A crystal with a Young's modulus of 156 GPa, within a tolerance of 6 GPa, is sought among 17 crystals that contain phosphorus. Calculations are performed one crystal at a time, with PBEsol+D3 in SIESTA 5.4.2. The table below lists the mean nearest-neighbour distance of the candidates, as determined in earlier calculations.

```
candidate     structure  mean nearest-neighbour distance (Å)
Sr2Au2AsP         P-6m2                               2.7700
P2Te2Se            R-3m                               2.7104
Al3AsP2            Imm2                               2.3808
In3AsP2          C222_1                               2.5609
Ga2SbP            P-4m2                               2.4588
In3AsP2            Imm2                               2.5591
MgBe2P2           P-3m1                               2.2709
GaP         zinc blende                               2.3585
Al3SbAsP           P3m1                               2.4499
MgCdGe2P4           I-4                               2.3831
SiBPN4               R3                               1.5029
BP          zinc blende                               1.9651
AlInBiP            P3m1                               2.5134
AlP         zinc blende                               2.3687
AgBiPCl             R3m                               2.7139
AlInSbP            P3m1                               2.4914
LiZnP      half-Heusler                               2.4425
```

The choice of candidates is guided by earlier results for crystals that contain phosphorus, in which a larger mean nearest-neighbour distance mostly goes with a lower Young's modulus.

A first calculation for SiBPN4 gave a Young's modulus of 211 GPa. As the last result is too high, BP, with a larger mean nearest-neighbour distance (1.9651 Å), was calculated next and gave 360 GPa. The value obtained for BP runs counter to the rule of thumb, indicating that the mean nearest-neighbour distance is not all that matters. The search is therefore continued. To bring the value down, the search moved to a larger mean nearest-neighbour distance: Sr2Au2AsP, with 2.7700 Å, gave 98 GPa. Joining the last two results by a straight line, the target corresponds to a mean nearest-neighbour distance of approximately 2.5918 Å. The calculation for In3AsP2 (C222_1), the nearest remaining candidate at 2.5609 Å, gave 76 GPa. Against the expected trend, In3AsP2 (C222_1) moved the value further from the target. Factors other than the mean nearest-neighbour distance therefore play a part, and the search goes on. To bring the value up, the next pick had a smaller mean nearest-neighbour distance. It was MgBe2P2, whose mean nearest-neighbour distance was 2.2709 Å, and the result was 157 GPa. This is within the tolerance of the target, so this crystal is the one sought, and the search was ended after five runs.